Calculations in GPAW 26.7.0 with LDA give the band gap of one candidate at a time. The search covers 11 crystals that contain magnesium. The target is 2.4 eV, within 0.1 eV.

We start from earlier calculations. They give the following formation energy for the candidates.

| candidate | structure | formation energy (eV/atom) |
|---|---|---|
| MgZn2CdO4 | Pmm2 | -1.86 |
| MgZnCdO3 | Cm | -1.93 |
| MgZn2O3 | C2/m | -2.09 |
| Mg2Co3Ni3C2 | Pmmm | -0.18 |
| LuMg3Sc2 | P-3m1 | -0.02 |
| MgZnSn2O6 | R3 | -2.15 |
| Mg8Te2Se3S3 | P3m1 | -1.21 |
| Ca2Mg3CdSb4 | Cm | -0.70 |
| MgHfB2O6 | R-3 | -3.16 |
| MgZnCdHgTe4 | I-4 | -0.43 |
| Mg4CdO5 | Immm | -2.64 |

Among crystals that contain magnesium, a higher formation energy mostly goes with a smaller band gap. Earlier results show this. We use it to pick the next candidate. First up: MgZnCdO3, with a band gap of 0.8 eV. The value is below the target. Next is MgHfB2O6, with a lower formation energy of -3.16 eV/atom. It gives 4.9 eV. By a straight line through the last two points, the target needs a formation energy near -2.41 eV/atom. Mg4CdO5 is closest, at -2.64 eV/atom, and gives 2.4 eV. The result matches 2.4 eV within the tolerance. The search among the crystals stops here.